# A crystal with a chosen maximum atomic spin moment among crystals of three elements

Finding which of the 13 crystals of three elements has a maximum atomic spin moment of 3.2 μB, within 0.2 μB, meant calculating the candidates one after the other, which I did with PBE+U in VASP.

Earlier calculations give the volume per atom for every candidate, and I have collected these in the following table.

```
candidate  structure  volume per atom (Å³)
Gd2Al3Ge4       Cmce                 19.90
MnCu5F8         R-3m                 13.35
Sr5Cr5O14      P-3m1                 13.58
Tl3FeF6        Fm-3m                 19.53
Eu3Ti2O7      I4/mmm                 13.19
Cr7CdO12        Im-3                 10.45
EuGaAg2         Pnma                 22.85
MnGa2O5         Cmcm                 11.20
Rb4Mn3O6         P-1                 20.98
Eu12Zn6Ge       Im-3                 33.37
Sr4Ni9O17         C2                 12.73
V3Mn9O16          C2                 11.94
RbCr8O16         P-1                 11.93
```

The choice was guided by earlier results for crystals of three elements, where those with a larger volume per atom mostly also have a larger maximum atomic spin moment. I started with Eu12Zn6Ge, whose maximum atomic spin moment came out at 6.8 μB. Since the result was above the target, I moved to Gd2Al3Ge4, with a smaller volume per atom of 19.90 Å³, and got 6.9 μB. Gd2Al3Ge4 did not behave as the rule of thumb suggested and moved the result away from the target. Evidently the volume per atom is not the whole story, and I kept going. To bring the value down, the next candidate needed a smaller volume per atom, so I took Cr7CdO12 (10.45 Å³), which gave 3.1 μB. That matches 3.2 μB, so this crystal is the one the search was after.